Finding the biaxial strain in the (001) plane that gives TiO (C2/m) a desired volume per atom

This section seeks the biaxial strain in the (001) plane at which TiO (C2/m) attains a volume per atom of 10.579 Å³, to within 0.020 Å³, using PBEsol as implemented in Quantum ESPRESSO. Calculations are available only at -1, 0, +1 and +2 %, so the answer can be given only in terms of these settings.

A first calculation at 0 % gives a value of 10.452 Å³.

The value obtained so far is too low, and since stretching a crystal usually gives it more volume, the next run was placed at +2 %, which gave 10.711 Å³.

From a straight line through the last two results, the target should be reached at about +1.0 %, and the run at the nearest available setting, +1 %, yields 10.581 Å³.

The target is met at +1 %, where the value comes to 10.581 Å³, and three runs were needed in all.